**Matching a required change in volume per atom within bismuth-doped crystals that contain palladium**

This entry records a search among 11 bismuth-doped crystals that contain palladium for one with a change in volume per atom of 3.3 %, within 0.1 %. Candidates are calculated one after another with PBEsol, using the unnamed code.

The distance to the site's neighbours of each candidate, known from earlier calculations, is listed below.

\begin{tabular}{lrrr}
\hline
candidate & crystal structure & defect & mean distance to neighbours (Å) \\
\hline
ZrPdAs & P-62m & Bi-doped, cell of 27 atoms & 2.855 \\
BaZnPdSb2 & P4/nmm & Bi-doped, cell of 30 atoms & 2.797 \\
PdTe & NiAs type & Bi-doped, cell of 32 atoms & 2.846 \\
NiPdSiGe & Pm & Bi-doped, cell of 32 atoms & 2.753 \\
Mg2Pd3Si & R-3m & Bi-doped, cell of 24 atoms & 2.684 \\
PdPtSiGe & P2\_1/m & Bi-doped, cell of 32 atoms & 2.835 \\
AuPdSn8 & C222 & Bi-doped, cell of 30 atoms & 3.017 \\
LiMnPd2 & Heusler & Bi-doped, cell of 32 atoms & 2.733 \\
PdPtGe & Pm & Bi-doped, cell of 27 atoms & 2.780 \\
ZrTiPd2Si4 & Pm & Bi-doped, cell of 32 atoms & 2.792 \\
PdSe & P4\_2/m & Bi-doped, cell of 32 atoms & 2.800 \\
\hline
\end{tabular}

Candidates are picked using a trend seen in earlier results for bismuth-doped crystals that contain palladium, where a larger distance to the site's neighbours mostly goes with a smaller change in volume per atom.

Bi-doped AuPdSn8 is tried first and gives 0.6 %. As the result is too low, the search moves to a smaller distance to the site's neighbours, choosing Bi-doped PdTe (2.846 Å). This gives 0.3 %. Bi-doped PdTe goes against the expected trend, moving the result away from the target. Other factors besides the distance to the site's neighbours must matter. As the result is too low, the search moves to a smaller distance to the site's neighbours, choosing Bi-doped Mg2Pd3Si (2.684 Å). This gives 4.8 %. On a linear estimate, the target corresponds to a distance to the site's neighbours near 2.738 Å. Among the remaining crystals Bi-doped LiMnPd2 is closest, at 2.733 Å, and its result is 3.4 %. This is the crystal that matches 3.3 %, so the search finishes here.